Goal: among 13 crystals of space group P4/mmm, find one with a volume per atom of 13.525 Å³ within 0.600 Å³. Each candidate is calculated in turn with PET-OMat-S using UPET.

For guidance, the known mean atomic mass of each candidate appears in the following table.

\begin{tabular}{lr}
\hline
candidate & mean atomic mass (u) \\
\hline
Ba2LuCu3O6 & 61.36 \\
Ta3W & 181.67 \\
Ba2NbAlSe6 & 86.84 \\
Hf2ZnIN3 & 84.47 \\
Mn9Ni2Pt & 67.24 \\
CoMo & 77.44 \\
MnIn2Ni & 85.82 \\
YPbBi2 & 178.52 \\
Li2AlPTe & 39.89 \\
La2In8Co & 114.12 \\
MnFePd6 & 93.66 \\
Ag2PtIr & 150.76 \\
Sr2TaAlO6 & 47.92 \\
\hline
\end{tabular}

For crystals of space group P4/mmm, a higher mean atomic mass has mostly gone with a larger volume per atom in earlier results. The choice is guided by that. A first calculation, for Mn9Ni2Pt, returns 11.854 Å³. Below target, so the search moves to a higher mean atomic mass: CoMo at 77.44 u gives 13.315 Å³. This crystal is the one sought, matching 13.525 Å³. The search ends after two runs.